Target: an elastic constant C12 of 291.2 GPa, within 9.0 GPa. Candidates: 9 crystals of space group P4mm. Method: PBEsol in the unnamed plane-wave code, one candidate per run. The table lists the volume per atom of each candidate, taken from earlier calculations.

| candidate | volume per atom (Å³) |
|---|---|
| RbTi2PC | 22.57 |
| TiTaRe2 | 15.40 |
| HfTaNb2N4 | 10.72 |
| Th2PIO2 | 21.03 |
| TaNbRu3W | 15.25 |
| TiMoCN | 9.79 |
| TaAlCoNi | 12.59 |
| HfV3CN3 | 9.46 |
| Ti2TaWN2 | 12.03 |

The choice follows a trend from earlier results for crystals of space group P4mm: where the volume per atom is larger, the elastic constant C12 is mostly lower.

The first candidate is RbTi2PC. Its elastic constant C12 comes out at 70.3 GPa.

Since this is too low, a crystal with a smaller volume per atom is taken next: HfTaNb2N4, with a volume per atom of 10.72 Å³, which gives 289.1 GPa.

This is the crystal sought. In total, two runs were made.